A worked search: matching a target band gap among crystals that contain oxygen

Here we search 8 crystals that contain oxygen for one with a band gap of 1.637 eV, with a tolerance of 0.050 eV. Each step is a vdW-DF2 calculation in VASP 6.6.1 for a single candidate. The structures used here were relaxed beforehand with r2SCAN, another method.

Each candidate's mean atomic mass is known in advance and appears in the table.

| candidate | structure | mean atomic mass (u) |
|---|---|---|
| W3S7O2 | Cmmm | 67 |
| Mg4NiO5 | C2/m | 24 |
| Cu2O | Pn-3m | 48 |
| GaCuO2 | R-3m | 41 |
| Nb2Cu3O8 | P-1 | 39 |
| WO3 | P6/mmm | 58 |
| WS2O | P6/mmm | 66 |
| MoGeO2 | R-3m | 50 |

Earlier results tell us something helpful about crystals that contain oxygen: those with a higher mean atomic mass mostly have a smaller band gap. We let this guide the search.

1. Starting with WO3, we get a band gap of 0.763 eV.
2. Since the value falls short, we look for a lower mean atomic mass. GaCuO2 has 41 u, and its result is 1.128 eV.
3. To bring the value up toward the target, we try Mg4NiO5, with a lower mean atomic mass of 24 u. The result is 1.633 eV.

We are now close enough to the target of 1.637 eV, and this crystal is the one we wanted.